A search was made for the biaxial strain in the (0001) plane at which the maximum zone-centre phonon frequency without LO shift of BaO (NiAs type) equals 427.25 cm⁻¹ to within 0.70 cm⁻¹, using r2SCAN as implemented in the unnamed code. Calculations are available only at -1, -0.5, 0, +0.5 and +1 %, so the search is confined to these settings.

Starting at +1 %, the calculation gives 425.42 cm⁻¹.

With the first run placed at one end of the range of settings and its result too low, the remaining candidates all lay on one side, and the following run, at +0.5 %, gave 428.72 cm⁻¹. Although the target of 427.25 cm⁻¹ lies between the values obtained at the neighbouring settings +0.5 % and +1 %, neither value is within the tolerance, so the search found no setting. The nearest result, 428.72 cm⁻¹, belongs to +0.5 %, and interpolating along a straight line gives about +0.72 % as the point where the target would be reached.